Among 9 crystals that contain silver, one with a maximum zone-centre phonon frequency without LO shift of 178.8 cm⁻¹, within 4.0 cm⁻¹, is sought. The maximum zone-centre phonon frequency without LO shift is obtained with EAM in LAMMPS, one candidate per run.

For each candidate, the mean nearest-neighbour distance from earlier calculations is given below.

```
candidate   structure  mean nearest-neighbour distance (Å)
NiAg7            Cmmm                                 2.82
Co2CuAg           R3m                                 2.54
AlCu2Ag          R-3m                                 2.61
Co2Cu2Ag         R-3m                                 2.53
AlCu2Ag           R3m                                 2.63
NiAg2Au4Pt     P4/mmm                                 2.76
Co5Ag6Au         P3m1                                 2.64
CoCuAg2       Heusler                                 2.66
Cu2AgPt          P2/m                                 2.65
```

The candidates are crystals that contain silver. For such crystals that contain silver, earlier results link a larger mean nearest-neighbour distance with a lower maximum zone-centre phonon frequency without LO shift in most cases. The choice relies on this link.

For the first candidate, CoCuAg2, the maximum zone-centre phonon frequency without LO shift comes out as 198.6 cm⁻¹.

The result is too high, so the next candidate has a larger mean nearest-neighbour distance: NiAg2Au4Pt, at 2.76 Å. It gives 176.8 cm⁻¹.

The value falls inside the tolerance. This is the crystal the search was for.